Screening crystals of space group P3m1 that contain phosphorus by minimum direct gap

The question is which of 15 crystals of space group P3m1 that contain phosphorus has a minimum direct gap of 1.19 eV, within 0.07 eV. The minimum direct gap is calculated for one candidate at a time with HSE06@PBE in GPAW. The structures used here come from earlier relaxations with PBE. Each candidate's mean atomic mass is already available and appears in the table below.

```
candidate,mean atomic mass (u)
Ga6AsP5,54
B3SbP2,36
Al6AsP5,33
Al6Sb2As3P,55
AlBP2,25
Ga2InP3,58
AlGa5As2P4,54
Ga5InAs3P3,65
CsAu3PCl,132
GaBP2,36
B2PN,17
Ga5InAsP5,58
In6AsP5,77
Al3As2P,44
Ga6As5P,69
```

For crystals of space group P3m1 that contain phosphorus, those whose mean atomic mass is higher have mostly had a minimum direct gap that is smaller, according to earlier results. That guides which candidate comes next.

B3SbP2 is calculated first and gives 2.22 eV. The result is above the target. I turn to a crystal with a higher mean atomic mass, In6AsP5 (77 u), which gives 0.80 eV. The last two results, on a straight line, call for a mean atomic mass near 66 u. Ga5InAs3P3 comes closest with 65 u and gives 1.20 eV. So this is the crystal that fits the target of 1.19 eV. The search ends after three runs.